Question: at what biaxial strain in the (001) plane does the volume per atom of Ta2SiGe4Pb (P-42m) reach 25.59 Å³, within 0.04 Å³? I answered this with PET-MAD-S 1.6 calculations in UPET. The setting can only take the values -2, -1, 0, +1 and +2 %.

I began at 0 % and got 26.01 Å³. Current result: too high. Stretching a crystal usually gives it more volume, so the correction points one way, and −2 % is the next run. It gives 25.59 Å³. So −2 % is the answer, giving 25.59 Å³ against a target of 25.59 Å³, after two runs.